We search 12 crystals that contain nickel for a band gap on the k-point mesh of 1.62 eV within 0.20 eV, calculating each candidate separately with PBE+U in VASP. Gaps under 0.1 eV are given as zero.

Each candidate already has a formation energy from earlier calculations. The table collects these values.

| candidate | structure | formation energy (eV/atom) |
|---|---|---|
| K4Co2NiO6 | C2/m | -1.48 |
| Rb2Ni2Si2O7 | P-31m | -2.27 |
| K3Mn2NiO6 | P-1 | -1.74 |
| Ca4EuNi5 | P2_1/m | -0.13 |
| NaLiNiF4 | P4_122 | -2.76 |
| CsRb2Ni2F7 | I4/mmm | -2.67 |
| Eu3Ga2Ni6 | Im-3m | -0.26 |
| K4VNi2O6 | C2/m | -1.56 |
| V4Ni3O6F6 | C2 | -2.15 |
| Li3EuNi5Pt3 | R3m | -0.24 |
| Gd2In10Ni | I4/mmm | -0.12 |
| Eu2NiHg10 | I4/mmm | -0.14 |

Among crystals that contain nickel, a higher formation energy mostly goes with a smaller band gap on the k-point mesh, according to earlier results. The search uses this to pick candidates. The search begins with K3Mn2NiO6, which gives 1.06 eV. Too low, so we choose V4Ni3O6F6, whose formation energy is lower at -2.15 eV/atom. Its result is 1.53 eV. That matches the target of 1.62 eV within the tolerance, and the search ends after two runs.